Which of 8 crystals of space group Pmm2 that contain nitrogen has a density of states near the Fermi level of 0.13 states/eV per atom, within 0.02 states/eV per atom? Candidates are calculated one at a time with PBEsol using FLEUR. The crystal structures were relaxed with r2SCAN before these calculations.

The mean atomic masses of all candidates are known in advance. They are shown below.

| candidate | mean atomic mass (u) |
|---|---|
| TiNbN2 | 42.2 |
| TaNb3CN3 | 64.2 |
| HfTa2NbN4 | 86.2 |
| Nb3VCN3 | 48.0 |
| HfNbN2 | 74.9 |
| TaNbN2 | 75.5 |
| Ta2NbVN4 | 70.2 |
| Ti2CN | 30.4 |

The choice of candidate relies on earlier results for crystals of space group Pmm2 that contain nitrogen. In those results, the density of states near the Fermi level is mostly lower where the mean atomic mass is higher.

1. For TaNbN2, the first candidate, the density of states near the Fermi level is 0.06 states/eV per atom.
2. The value is too low. The next crystal, Ta2NbVN4, has a lower mean atomic mass of 70.2 u. The result is 0.09 states/eV per atom.
3. The last two results, joined by a straight line, suggest a mean atomic mass of about 63.1 u. TaNb3CN3 is nearest among those left, at 64.2 u. It gives 0.47 states/eV per atom.

The search stops with no crystal found. To fit, a crystal would need a mean atomic mass of at least 64.2 u and at most 70.2 u. This follows from the results of three runs and from the rule used to pick candidates. No remaining candidate has such a mean atomic mass. The nearest value came from Ta2NbVN4, which has 0.09 states/eV per atom.